This report covers a search for the biaxial strain in the (001) plane that gives In4SeSO4 (Pmmm) a volume per atom of 17.59 Å³ within 0.03 Å³, based on PBEsol calculations in VASP. Runs can only be made at the following settings: -1, 0, +1 and +2 %.

The first run, at 0 %, gives 17.37 Å³. The result so far is too low, and stretching a crystal usually gives it more volume. On that basis the search continues with +2 %, which returns 17.80 Å³.

A straight line through the last two runs reaches the target at about +1.0 %. The nearest available setting, +1 %, gives 17.59 Å³. This is within tolerance of the target, and the search ends.

The following table records each of the runs above in the sequence in which they were made.

```
strain (%)  volume per atom (Å³)
0                          17.37
2                          17.80
1                          17.59
```